## Searching among crystals that contain silicon for a chosen minimum direct gap

A minimum direct gap of 2.115 eV, within 0.100 eV, is the target. The 12 candidates are crystals that contain silicon, and each is calculated individually with PBEsol+U in Quantum ESPRESSO. The geometries used here come from an earlier relaxation with PBEsol. The mean atomic mass of each candidate is already known and listed below.

```
candidate    structure  mean atomic mass (u)
Ag2HgSiTe3S         Cm                   107
Mg4SiSnO8        F-43m                    27
SnSiO4            Cmmm                    35
Mg4TiSiO8        F-43m                    22
TiSiO4            Fmmm                    23
TiSiO4           F-43m                    23
Mg4SiPbO8        F-43m                    33
TiSiO4             I-4                    23
HfSiO4           F-43m                    45
SiGeO4           F-43m                    27
SiGeO4            Cmmm                    27
Mg4SiGeO8        F-43m                    23
```

The choice of candidates rests on earlier results for crystals that contain silicon. In these, the minimum direct gap is mostly smaller where the mean atomic mass is higher.

1. The first calculation is for TiSiO4 (F-43m). It yields a minimum direct gap of 4.549 eV.
2. The result is above the target. The next candidate, SnSiO4, has a higher mean atomic mass of 35 u and gives 2.089 eV.

This value is within the tolerance. The search thus ends after two runs with this crystal.